To find a crystal with a band gap of 0.807 eV, within 0.100 eV, among 11 crystals that contain gallium, we calculate the band gap of the candidates one by one, with PBE in the unnamed plane-wave code. Before choosing, we list the mean nearest-neighbour distance of each candidate, which earlier calculations have already provided.

\begin{tabular}{lr}
\hline
candidate & mean nearest-neighbour distance (Å) \\
\hline
AlGaSeO6 (P-42\_1m) & 1.86 \\
Al7GaAu4 (P-43m) & 2.62 \\
GaTlF4 (I-4m2) & 2.00 \\
Al3Ga2InAs6 (P1) & 2.49 \\
Y3GaN4 (P-43m) & 2.14 \\
AlGaIn2P4 (Cm) & 2.43 \\
ZrGa2WO8 (Amm2) & 1.82 \\
ScAlGaBiO6 (R3) & 2.00 \\
Ga2AsN (P3m1) & 2.12 \\
Sc2GaBN4 (Pm) & 1.81 \\
Al5GaSb2As4 (Cm) & 2.51 \\
\hline
\end{tabular}

We are guided by earlier results for crystals that contain gallium, in which those with a larger mean nearest-neighbour distance mostly show a smaller band gap. We start with Al7GaAu4, which gives 0.000 eV. The result falls short of the target. Next comes Al3Ga2InAs6, with a smaller mean nearest-neighbour distance of 2.49 Å, and it gives 0.737 eV. This is the crystal we were looking for, and the search ends here.